The Debye temperature of 9 crystals that contain cadmium is computed candidate by candidate at the PET-MAD-S 1.6 level in UPET 0.3.1 until a value of 421.05 K within 3.00 K is obtained. For every candidate, the mean atomic mass is already available and is listed below.

| candidate | mean atomic mass (u) |
|---|---|
| NaCd3 (Cu3Au type) | 90.1 |
| CdTe (rock salt) | 120.0 |
| CdCu2SnSe2S2 (Pc) | 72.5 |
| CdSnPbTe3 (P3m1) | 136.9 |
| NaCdP (P6_3mc) | 55.5 |
| Zn2Cd3TeSe4 (Cm) | 91.1 |
| MgCd4Te3Se2 (I-4m2) | 101.5 |
| CdPbTeSe (R3m) | 131.5 |
| CdGeB4 (Pmmm) | 38.0 |

Candidates are selected on the basis that, for crystals that contain cadmium, earlier results mostly link a higher mean atomic mass with a lower Debye temperature.

A value of 166.58 K is obtained for CdPbTeSe, the first candidate.

A lower mean atomic mass is sought next because the value is too low, and CdGeB4, with a mean atomic mass of 38.0 u, gives 422.23 K.

The target of 421.05 K is thus met by this crystal, and no further candidates were examined.